Objective: find the strain along [001] under uniaxial stress at which the volume per atom of ZrTiPb2O6 (Pmm2) reaches 14.28 Å³, within 0.01 Å³. Method: PBE calculations in VASP 6.6.1. The set of permitted settings is -2, -1, 0, +1 and +2 %. Runs outside this set are not possible.

At 0 %, the first result is 14.34 Å³. Stretching a crystal usually gives it more volume. With the value too high, this points to −2 % as the next setting. Result: 14.20 Å³. Drawing a straight line through the last two points puts the target near −0.9 %. The run at −1 %, the closest available setting, gives 14.27 Å³. This is within tolerance of the target, and the search ends.